### Setting the strain along [001] under uniaxial stress for a target Drude plasma energy in CuAu (P4/mmm)

Calculations with PBE in SIESTA 5.4.2 are used to find the strain along [001] under uniaxial stress at which the Drude plasma energy of CuAu (P4/mmm) comes to 8.544 eV, within 0.030 eV. The structures themselves come from an earlier relaxation with PBEsol. The available runs cover -3, -1.5, 0, +1.5 and +3 % and nothing in between.

The first run, at 0 %, gives 8.440 eV.
The result lies below the target, and one run cannot tell whether to raise or lower the setting. A second run at -3 % probes this and gives 8.695 eV.
A linear estimate based on the last two runs lands at about -1.2 %, so the next run uses -1.5 %, the nearest available setting. It gives 8.554 eV.
This result falls inside the tolerance, and the search stops here.

Here are all the runs from this search, in the order they were carried out.

| strain (%) | Drude plasma energy (eV) |
|---|---|
| 0 | 8.440 |
| -3 | 8.695 |
| -1.5 | 8.554 |